Selecting among crystals that contain cadmium by band gap

The aim was to identify which of 10 crystals that contain cadmium had a band gap of 0.157 eV within 0.030 eV. Candidates were calculated one after the other with PBEsol in PySCF. The crystal structures had been relaxed with r2SCAN before these calculations.

The mean atomic mass, already known for every candidate, is listed in the following table.

```json
[
  {"candidate": "KCdF3 (cubic perovskite)", "mean atomic mass (u)": 42},
  {"candidate": "Cd2SeS (P6_3mc)", "mean atomic mass (u)": 84},
  {"candidate": "Cd3TeSe2 (P6_3mc)", "mean atomic mass (u)": 104},
  {"candidate": "Cd2SeS (P3m1)", "mean atomic mass (u)": 84},
  {"candidate": "ZnCdSeS (P3m1)", "mean atomic mass (u)": 72},
  {"candidate": "Cd2SiSnAs4 (Aem2)", "mean atomic mass (u)": 84},
  {"candidate": "CdTe (rock salt)", "mean atomic mass (u)": 120},
  {"candidate": "CdSe (wurtzite)", "mean atomic mass (u)": 96},
  {"candidate": "Cd5Te4S (R3m)", "mean atomic mass (u)": 110},
  {"candidate": "Cd4SeS3 (P3m1)", "mean atomic mass (u)": 78}
]
```

Earlier results for crystals that contain cadmium showed that those with a higher mean atomic mass mostly had a smaller band gap. This trend guided the choice of candidates. First, 2.875 eV was obtained for KCdF3. As the result was too high, Cd5Te4S followed, with a higher mean atomic mass of 110 u. It gave 0.170 eV. This value fell within the tolerance, so the crystal was accepted and the search was concluded.